Problem: find the pressure for which the maximum atomic spin moment of MnAu2 (I4/mmm) equals 3.982 μB within a tolerance of 0.006 μB. Calculations use r2SCAN in GPAW. The geometries used here come from an earlier relaxation with PBE. Consider only 0, 5, 10 and 15 GPa, since runs at any other setting are not possible here.

Start with 0 GPa. The result is 4.030 μB. The first value is too high, and it was obtained at an end of the range. Only one direction is left. Setting 5 GPa gives 3.979 μB. This meets the target of 3.982 μB within the tolerance. The search ends after two runs. The exact value 3.982 μB corresponds, by interpolation between runs, to about 4.71 GPa.